We sought the share of Sc replaced by Al at which the band gap of ScN (rock salt) reaches 0.5 eV, within 0.1 eV, using LDA calculations in VASP. The accessible settings are restricted to 0, 25, 50, 75 and 100 %.

A first calculation at 100 % yielded 4.7 eV.

The search began at an extreme setting. That run gave a value above the target. All remaining candidates therefore lie on one side. The next run, at 75 %, gives 1.9 eV.

A further step in the same direction, to 50 %, gave 0.5 eV.

This meets the tolerance. In total, the search required three runs.